**Screening crystals that contain tungsten for a set value of maximum zone-centre phonon frequency without LO shift**

The task is to find, among 13 crystals that contain tungsten, one with a maximum zone-centre phonon frequency without LO shift of 530.25 cm⁻¹ within 10.00 cm⁻¹. The maximum zone-centre phonon frequency without LO shift is calculated with rev-vdW-DF2 in CP2K, candidate by candidate.

For each candidate, the mean nearest-neighbour distance from earlier calculations is listed below.

```
candidate         mean nearest-neighbour distance (Å)
NbWTe4 (P-6m2)                                  2.794
AgW (CsCl type)                                 2.780
WMoTe2S2 (P-6m2)                                2.591
Pt2W (I4/mmm)                                   2.745
WTe2 (P6_3/mmc)                                 2.758
WSe3 (P4/nmm)                                   2.363
WS3 (P4/nmm)                                    2.223
WMoTe3S (P3m1)                                  2.654
W3MoTe8 (Imm2)                                  2.757
WAs2 (I4/mcm)                                   2.601
WC (WC type)                                    2.198
TaW3 (Cmmm)                                     2.740
TaWTe4 (P-6m2)                                  2.790
```

The choice is guided by earlier results for crystals that contain tungsten: there, a larger mean nearest-neighbour distance mostly means a lower maximum zone-centre phonon frequency without LO shift. The first calculation, for TaW3, gives 209.83 cm⁻¹. The result is below the target, so the next candidate has a smaller mean nearest-neighbour distance. WC, at 2.198 Å, gives 613.43 cm⁻¹. Linear estimate from the last two results: mean nearest-neighbour distance about 2.310 Å. Nearest remaining: WSe3, with 2.363 Å, giving 328.25 cm⁻¹. The last two results, joined by a straight line, point to a mean nearest-neighbour distance near 2.246 Å. Among those left, WS3 at 2.223 Å is closest, and it gives 531.53 cm⁻¹. This crystal is therefore the one looked for. Search complete after four runs.